**Finding the share of Zn replaced by In that gives Zn4SeS3 (Pm) a chosen maximum gap near the Fermi level**

We want to find the share of Zn replaced by In at which the maximum gap near the Fermi level of Zn4SeS3 (Pm) comes to 1.10 eV, to within 0.05 eV, and use PBEsol calculations in VASP for this purpose. It is worth keeping in mind that the runs are limited to a fixed set of settings, namely 0, 6.25, 12.5 and 25 %.

At 25 %, the starting point, the result is 0.55 eV.

Since the first run, made at the end of the range, gave a value that was too low, every setting that could raise it lies on the same side. We take 6.25 % next and find 1.25 eV.

A straight line through the last two runs reaches the target at about 10.3 %. The nearest setting available is 12.5 %, which gives 1.12 eV.

Since this lies within the tolerance, no further runs are needed. In total the search took three runs.